## Searching among films that contain indium for a crystal with a chosen band gap

Among 12 films that contain indium, one with a band gap of 1.106 eV within 0.060 eV is sought. The calculations use PBE in Quantum ESPRESSO, one candidate at a time.

Earlier calculations already provide mean nearest-neighbour distance for all candidates, summarised in this table.

\begin{tabular}{lrrr}
\hline
candidate & crystal structure & film & mean nearest-neighbour distance (Å) \\
\hline
In3SbP2(100) & I-4m2 & 6.6 Å & 2.63 \\
In2Cu3Au3Sb4(10-10) & – & 11 Å, In at the surface & 2.70 \\
AlIn2AsP2(11-20) & P3m1 & 4.2 Å & 2.44 \\
Ga2InAsP2(100) & Imm2 & 6.1 Å & 2.42 \\
Ga4InAs5(11-20) & R3m & 6.2 Å & 2.50 \\
In4AuIr(11-20) & R-3m & 4.6 Å & 2.73 \\
ScInN2(110) & P4/mmm & 6.9 Å & 2.25 \\
In3NiAg(11-20) & P3m1 & 7.0 Å & 2.72 \\
Ga2In3P5(100) & I-4m2 & 8.2 Å & 2.46 \\
Al2InP3(010) & – & 12 Å, P at the surface & 2.39 \\
InGaZnO4(11-20) & R3m & 6.7 Å & 1.96 \\
LiInCdNi(110) & F-43m & 6.8 Å & 2.72 \\
\hline
\end{tabular}

For films that contain indium, earlier results indicate that band gap mostly falls where mean nearest-neighbour distance is larger. The search uses this to pick candidates.

The search begins with In4AuIr(11-20), which gives 0.000 eV. Since the result is too low, Al2InP3(010) is chosen next for its smaller mean nearest-neighbour distance of 2.39 Å, and it gives 1.123 eV. Being within the tolerance, this crystal concludes the search.